Question: which of the 12 crystals that contain aluminium has a volume per atom of 10.803 Å³, within 0.600 Å³? The volume per atom is calculated with PET-OMAD-S in UPET 0.3.1, one candidate at a time. Each candidate, with its mean atomic mass, which is already known:

```
candidate           mean atomic mass (u)
Ti4Al3Mo (Cm)                      46.05
Al3GaSb2As2 (Fmm2)                 68.00
Ti2Al5Mo (Pmm2)                    40.82
Nb4AlTe8 (F-43m)                  109.19
AlW2Si3 (P4mm)                     79.82
Al2GaAs3 (Cc)                      58.08
Al3In3Sb2N4 (P3m1)                 60.41
Al2Ga4P3N3 (P3m1)                  38.98
Al2AsP (Pmm2)                      39.96
Sc2Al3InN6 (Amm2)                  30.81
AlInSbAs (P3m1)                    84.62
Sc2AlInN4 (Pmm2)                   35.97
```

Earlier results for crystals that contain aluminium show that those with a higher mean atomic mass mostly have a larger volume per atom. This guides the choice among the candidates.

Starting with Sc2Al3InN6, the volume per atom comes out as 10.120 Å³.

Below the target, so the choice moves to a higher mean atomic mass. Sc2AlInN4 (35.97 u) gives 10.869 Å³.

The result matches the target 10.803 Å³, so this is the crystal looked for. The search stops after two runs.